The goal is an electronic permittivity of 3.13 for Cs2NaYBr6 (Fm-3m), within 0.01. We vary the biaxial strain in the (001) plane and calculate each setting with PBEsol in VASP. The workflow accepts only -0.8, 0, +0.8 and +1.6 % as settings, so the answer has to come from this list.

We start at 0 % and get 3.18.

This is too high, and one run does not show which way to go, so we try +0.8 % next. It gives 3.15.

A straight line through the last two runs reaches the target at about +1.33 %. The nearest available setting is +1.6 %, which gives 3.13.

With this result inside the tolerance, the search is complete.